### Volume per atom of NbFeO4 (P2/c) as a function of biaxial strain in the (001) plane

Search for the biaxial strain in the (001) plane that brings the volume per atom of NbFeO4 (P2/c) to 11.01 Å³, within 0.02 Å³. The values are calculated with r2SCAN in VASP 6.6.1. Only the following settings are available: -2, -1, 0, +1 and +2 %.

The search begins at 0 %, with a result of 10.89 Å³. Because stretching a crystal usually gives it more volume and the current value is too low, the next setting to try is +1 %. This yields 11.01 Å³. The tolerance is met. The search stops here.